Problem: for ReO3 (ReO3 type), which pressure brings the density to 7.53 g/cm³ within 0.03 g/cm³? Each trial is a PBEsol calculation in VASP. We may compute the crystal at 0, 5, 10, 15 and 20 GPa and at no other setting.

The first run, at 0 GPa, gives 7.28 g/cm³.

Because pressure raises the density, a result that is too low calls for 10 GPa next. It gives 7.54 g/cm³. Close enough to 7.53 g/cm³, within the tolerance. Done.